The aim is a crystal with a substitution energy of 2.4 eV, within 0.2 eV, chosen from 16 point defects in crystals that contain aluminium. Candidates are calculated one by one with PET-OMat-S+D3(BJ) in UPET. The table below lists the distance to the site's neighbours of every candidate, taken from earlier calculations.

| candidate | crystal structure | defect | mean distance to neighbours (Å) |
|---|---|---|---|
| Al3BSb2As2 | Pmm2 | Ge-doped, cell of 32 atoms | 2.6396 |
| ScAlN2 | Cm | Mg-doped, cell of 24 atoms | 2.0616 |
| GaAlAs2 | P3m1 | Be-doped, cell of 48 atoms | 2.2849 |
| AlIn5Sb2P4 | P3m1 | As-doped, cell of 36 atoms | 2.5944 |
| AlGa5Sb2As4 | Cm | Cd-doped, cell of 24 atoms | 2.6397 |
| LiAlO2 | R-3m | Si-doped, −0.75% biaxial strain in the (0001) plane, cell of 28 atoms | 1.8225 |
| Al2AsP | R3m | Mg-doped, +0.5% biaxial strain in the (0001) plane, cell of 28 atoms | 2.5330 |
| Al5In2As4P3 | R3m | Si-doped, cell of 42 atoms | 2.4356 |
| GaAlP2 | P-4m2 | Zn-doped, cell of 32 atoms | 2.3547 |
| Al2GaInO6 | R3 | Cd-doped, cell of 40 atoms | 2.2957 |
| Al6GaP7 | Cm | Cd-doped, cell of 42 atoms | 2.5177 |
| Al3InO6 | R3 | Cd-doped, cell of 40 atoms | 2.2947 |
| Al6SbAsP4 | Cm | Se-doped, cell of 36 atoms | 2.5311 |
| CaAl2O4 | P2_1/m | Sn-doped, cell of 28 atoms | 2.1647 |
| AlCdAsSe | R3m | Hg-doped, cell of 28 atoms | 2.6636 |
| AlGa5As3P3 | Cm | Sn-doped, cell of 36 atoms | 2.5470 |

Earlier results tell me that, for point defects in crystals that contain aluminium, the substitution energy mostly goes down when the distance to the site's neighbours goes up. This guides which candidate I try next. To begin, I calculate Cd-doped Al6GaP7 and obtain a substitution energy of 1.7 eV. The value falls short, so I look for a smaller distance to the site's neighbours and pick Si-doped Al5In2As4P3, at 2.4356 Å. Its result is 2.1 eV. A straight line through the last two results puts the target at a distance to the site's neighbours of about 2.3740 Å. Of the crystals left, Zn-doped GaAlP2 comes nearest, at 2.3547 Å, and it gives 0.8 eV. The rule of thumb does not hold for Zn-doped GaAlP2, whose result moved away from the target. Evidently the distance to the site's neighbours is not everything. The search goes on. Since the value lies below the target, I choose a crystal with a smaller distance to the site's neighbours. This is Sn-doped CaAl2O4 (2.1647 Å), which gives 6.1 eV. A linear estimate from the last two runs gives a distance to the site's neighbours of about 2.2973 Å. The closest candidate still available is Cd-doped Al2GaInO6, at 2.2957 Å, and it comes out at 2.3 eV. The result lies within the tolerance of the target, which makes this the crystal I wanted.